# AlGa3O6 (Cm): finding the pressure that gives the wanted density

For AlGa3O6 (Cm), at which pressure does the density come to 5.51 g/cm³ within 0.02 g/cm³? This is settled by PBEsol calculations in VASP 6.6.1. Runs can only be done at 0, 3, 6, 9 and 12 GPa. Nothing in between is available.

A first calculation at 0 GPa comes out at 5.39 g/cm³. Current result too low. Physically, pressure raises the density. That points towards 6 GPa, which returns 5.57 g/cm³. Drawing a straight line through the last two points puts the target near 4.0 GPa. We run the nearest available setting, 3 GPa, and get 5.48 g/cm³. No setting hits the target. 3 GPa and 6 GPa are neighbours and 5.51 g/cm³ lies between their results, but neither is within the tolerance. Closest is 3 GPa at 5.48 g/cm³. A straight line between the two reaches 5.51 g/cm³ at about 4.0 GPa.

The runs above are tabulated here in the sequence they were done.

```
pressure (GPa),density (g/cm³)
0,5.39
6,5.57
3,5.48
```